We look for a crystal among 11 films that contain phosphorus with an ionisation energy of 5.85 eV, to within 0.03 eV. Each run covers one candidate, with HSE06@PBE in GPAW. Structures come from an earlier relaxation with r2SCAN. For each candidate, the band gap from earlier calculations is listed below.

| candidate | crystal structure | film | band gap (eV) |
|---|---|---|---|
| GaIn2AsP2(010) | Imm2 | 6.1 Å | 1.09 |
| Al3Ga2P5(010) | Cm | 7.7 Å | 2.13 |
| Al2InP3(100) | Imm2 | 5.9 Å | 1.27 |
| In3AsP2(010) | Imm2 | 18.9 Å | 1.19 |
| Mg2PCl(11-20) | P-6m2 | 9.0 Å | 2.66 |
| Ga6Sb2AsP3(100) | C2 | 6.1 Å | 1.04 |
| Ga5As4P(100) | Imm2 | 7.9 Å | 1.70 |
| MgGeP2(110) | I-42d | 8.2 Å | 1.77 |
| Ga4InP5(010) | Cm | 3.9 Å | 2.57 |
| Al3As2P(100) | I-4m2 | 4.0 Å | 2.80 |
| BP(10-10) | wurtzite | 16.5 Å | 1.20 |

In earlier results for films that contain phosphorus, the ionisation energy is mostly higher where the band gap is larger. This is used to pick candidates.

We start with BP(10-10). Its ionisation energy comes out as 5.29 eV. Too low. We move to a larger band gap and take Al3Ga2P5(010) (2.13 eV), which gives 6.09 eV. A straight line through the last two results meets the target at a band gap of about 1.85 eV, so we calculate MgGeP2(110), the nearest remaining at 1.77 eV, and get 5.84 eV. That matches the target of 5.85 eV, so this crystal is the one sought. The search ends after three runs.